The search covers 11 crystals of space group I4/mmm that contain silicon. The goal is a volume per atom of 13.74 Å³ within 0.30 Å³, calculated for each candidate in turn with LAK in VASP 6.6.1.

The table gives the mean atomic mass, already known, for every candidate.

| candidate | mean atomic mass (u) |
|---|---|
| VSi2 | 35.7 |
| ZrFe2Si2 | 51.8 |
| LaPd2Si2 | 81.6 |
| YPd2Si2 | 71.6 |
| LuRu2Si2 | 86.7 |
| SrAg2Si2 | 71.9 |
| LuFe2Si2 | 68.6 |
| Co2Ni3Si10 | 38.3 |
| SrAu2Si2 | 107.5 |
| TaSi2 | 79.0 |
| CaPd2Si2 | 61.8 |

The choice follows a trend from earlier results for crystals of space group I4/mmm that contain silicon. Where the mean atomic mass is higher, the volume per atom is mostly larger as well. First you compute CaPd2Si2 and get 17.86 Å³. To bring the value down, you take VSi2, with a lower mean atomic mass (35.7 u), and obtain 12.71 Å³. A straight line through the two latest results reaches the target at a mean atomic mass of about 40.9 u. The best match left is Co2Ni3Si10 (38.3 u), and it yields 12.91 Å³. Too low, so you choose ZrFe2Si2, whose mean atomic mass is higher at 51.8 u. The calculation gives 13.88 Å³. That matches the target of 13.74 Å³, and the search ends after four runs.